The formation energy across crystals that contain barium and how to hit a target

We search 13 crystals that contain barium for a formation energy of -2.490 eV/atom, within 0.100 eV/atom, calculating one candidate after another with r2SCAN as implemented in VASP 6.6.1.

Each candidate's mean nearest-neighbour distance has been calculated before, and the values are gathered here.

| candidate | mean nearest-neighbour distance (Å) |
|---|---|
| Ba4NbInO8 (C2/m) | 2.22 |
| BaSrRu2O6 (P4/mmm) | 2.15 |
| BaZnGeSb2 (P-6m2) | 2.88 |
| Ba2Sn3PbO9 (P4/mmm) | 2.22 |
| BaSr2Ge3O9 (P4/mmm) | 2.07 |
| Ba3HfTi2O9 (Amm2) | 2.11 |
| Ba2TiNbO6 (Fm-3m) | 2.20 |
| BaSrNbPbO6 (Pmmm) | 2.20 |
| BaTaO3 (P6_3/mmc) | 2.20 |
| Ba4SO3 (Cmce) | 2.69 |
| BaMgCl2F2 (Cm) | 2.26 |
| BaMg2Sb2 (P-3m1) | 3.03 |
| Ba3Co (Cmmm) | 3.00 |

Earlier work on crystals that contain barium suggests a helpful rule for them: where the mean nearest-neighbour distance is larger, the formation energy is mostly higher as well. This guides the choice.

1. Starting with BaTaO3, the calculation gives -3.135 eV/atom.
2. The value falls short, so we move to BaMgCl2F2, with a larger mean nearest-neighbour distance of 2.26 Å, and obtain -3.260 eV/atom.
3. Contrary to expectation, BaMgCl2F2 takes us further from the target. The mean nearest-neighbour distance is evidently not the whole story, and the search continues. With the result below the target, we try Ba4SO3, whose mean nearest-neighbour distance of 2.69 Å is larger. Its result is -2.574 eV/atom.

That makes it the crystal the search was after, and it ends after three runs.